Dependence of the lattice parameter a of BeSe (zinc blende) on the pressure

The aim here is to find the pressure that gives BeSe (zinc blende) a lattice parameter a of 5.0540 Å within 0.0100 Å. All calculations were done with GFN1-xTB in tblite. Only 0, 5, 10 and 20 GPa can be used as settings.

I started at 20 GPa, which gives 4.8789 Å.

The value so far is too low. Since pressure usually shortens the lattice parameters, I moved to 5 GPa, which gave 5.0577 Å.

This is within the tolerance of the target, so I stopped the search here.